**Matching a target mean nearest-neighbour distance within crystals of space group P3m1**

The aim is to find, among 13 crystals of space group P3m1, a crystal with a mean nearest-neighbour distance of 1.8566 Å, to within 0.0300 Å. Each candidate is calculated in turn with SevenNet-0 in SevenNet.

Each candidate's mean atomic mass is known in advance. The table gives it.

```
candidate,mean atomic mass (u)
Al3P2N,26
Al2GaBN4,24
MnCo9PtRu,73
AlIn2BN4,40
YAl4BN6,24
Ni3Si5As,43
YScAlN3,34
Al3SbP2,44
Si3Ge5Sn2,68
CdZnS2,60
Co3Ru3WMo,95
Si9Ge2C,34
NaCoCuS2,42
```

Within crystals of space group P3m1, earlier results link a higher mean atomic mass to a larger mean nearest-neighbour distance in most cases. I let this steer the search.

My first run is for Co3Ru3WMo. The mean nearest-neighbour distance is 2.5726 Å.

Above the target, so the next candidate should have a lower mean atomic mass. AlIn2BN4, at 40 u, gives 1.8708 Å.

That puts it within the tolerance of the target, so this is the crystal sought, found after two runs.